The aim here is to find the share of Li replaced by Ag at which the lattice parameter a of Li3In2 (R-3m) equals 4.7824 Å to within 0.0060 Å. The calculations use PBE as implemented in the unnamed code. Calculations are available only at 0, 33.3, 66.7 and 100 %.

At 33.3 %, the starting point, the value is 4.7997 Å. This is too high, and a single run does not show which direction lowers it, so a second run is made at 0 %. It gives 4.7714 Å. No available setting meets the tolerance. The results for 0 % and 33.3 %, which are neighbours, bracket the target of 4.7824 Å without reaching it. Of the two, 0 % comes closest at 4.7714 Å. Linear interpolation places the target at about 13 %.